**Searching crystals of the CsCl type that contain cadmium for a chosen maximum zone-centre phonon frequency without LO shift**

Which of 12 crystals of the CsCl type that contain cadmium had a maximum zone-centre phonon frequency without LO shift of 105.58 cm⁻¹, within 3.00 cm⁻¹? The maximum zone-centre phonon frequency without LO shift was calculated for one candidate at a time with r2SCAN in VASP 6.6.1.

Previous calculations supplied the starting point, namely the volume per atom of each candidate, listed here.

| candidate | volume per atom (Å³) |
|---|---|
| MnCd | 18.246 |
| ScCd | 21.932 |
| GdCd | 26.567 |
| MgCd | 20.823 |
| CdAg | 18.741 |
| SrCd | 32.997 |
| CaCd | 27.994 |
| SmCd | 29.170 |
| CdCu | 15.720 |
| LuCd | 24.308 |
| CdAu | 18.960 |
| YCd | 26.110 |

Among crystals of the CsCl type that contain cadmium, a larger volume per atom had mostly gone together with a lower maximum zone-centre phonon frequency without LO shift in earlier results. The search made use of this. ScCd was calculated first. Its maximum zone-centre phonon frequency without LO shift came to 176.35 cm⁻¹. With the result too high, the next pick was SrCd, whose volume per atom was larger at 32.997 Å³. It gave 102.36 cm⁻¹. That was too low, so the next candidate had a smaller volume per atom: SmCd, with 29.170 Å³. It gave 104.12 cm⁻¹. That was close enough to 105.58 cm⁻¹, so this crystal was the one the search had been looking for. It took three runs.